Tuning the volume per atom of AlB7P8 (P-6m2) by pressure

The aim is to find the pressure that brings the volume per atom of AlB7P8 (P-6m2) to 15.4 Å³, to within 0.1 Å³. Each run is a calculation with PBE+D3(BJ) in Quantum ESPRESSO 7.5. Calculations are available only at 0, 1.5, 3, 4.5 and 6 GPa.

Starting at 0 GPa, the result is 16.1 Å³. So far the value is too high. It is known that pressure lowers the volume per atom, and this points to 1.5 GPa as the next setting. The calculation there gives 15.4 Å³. That is close enough to the target of 15.4 Å³, and the search stops here.